### Distance to the site's neighbours of Ti2WMoSi4 (Pmm2) as a function of share of Si replaced by Sb

The question addressed here is at which share of Si replaced by Sb the distance to the site's neighbours of Ti2WMoSi4 (Pmm2) comes to 2.9424 Å within 0.0080 Å. Calculations with r2SCAN in VASP provide the answer. Calculations are available only at the settings 0, 6.25, 12.5 and 25 %.

The first run, at 12.5 %, gives 2.8909 Å. This value is too low, and a single run does not show which direction to take, so a second run is made at 25 %. It gives 2.9389 Å. With 2.9389 Å at 25 %, the target of 2.9424 Å is reached after two runs.